### Choosing the strain along [001] under uniaxial stress for a wanted density of SiGe2SnO8 (Immm)

The density of SiGe2SnO8 (Immm) should come to 5.820 g/cm³, within 0.010 g/cm³. Runs with PBEsol in VASP search for the strain along [001] under uniaxial stress that gives it. Calculations can be done at 0, +1.5, +3 and +4.5 % and at no other settings.

The search starts at 0 %, which gives 5.967 g/cm³. Because stretching a crystal usually lowers its density, a value that is too high points to +3 % as the next setting. It gives 5.821 g/cm³. This meets the target of 5.820 g/cm³ within tolerance, and no further runs are needed.